## Search over pressure for a target elastic constant C13 of AlH3 (R-3c)

Target: an elastic constant C13 of 35.59 GPa for AlH3 (R-3c), within 3.00 GPa. Parameter: pressure. Method: PBEsol in Quantum ESPRESSO. Only the settings 0, 5, 10, 15 and 20 GPa can be run.

Run 1 at 0 GPa gives 19.25 GPa. The first run used a setting at one end of the range, and its result was too low. Only settings on one side of it remain, so 5 GPa is run next. It gives 34.34 GPa. The result is within the tolerance, so no further runs are needed. Total: two runs.